Finding the shear strain between [110] and [001] that gives CaO (rock salt) the wanted minimum direct gap

We look for the shear strain between [110] and [001] that gives CaO (rock salt) a minimum direct gap of 3.71 eV, within 0.01 eV. Each run is an LDA calculation in CP2K 2026.2. The available settings are 0, +1.8, +3.6 and +5.4 %. No other values can be used.

The first run is at 0 %. It gives 3.77 eV. Our first run took an end setting. The value came out too high. So we can only move in one direction. We try +1.8 % and get 3.74 eV. A linear estimate from the last two runs gives about +3.6 %. The nearest setting available is +3.6 %. There we get 3.70 eV. This lies within the tolerance. The search took three runs.